We look for the biaxial strain in the (010) plane that brings the band gap of W3MoSe8 (Pmm2) to 1.97 eV within 0.01 eV, calculating with PBE0@PBE in GPAW 26.7.0. Before these calculations, the crystal structures had been relaxed with rev-vdW-DF2. Within this protocol, a run can be made at each of -1.5, 0, +1.5 and +3 %, and at no setting outside this list.

At 0 %, the starting point, the calculation gives 2.02 eV.

A second run at +1.5 % is needed, as the value is too high and one point alone cannot show which way to go. It yields 1.97 eV. With this the target of 1.97 eV is met within the tolerance, and the search is complete.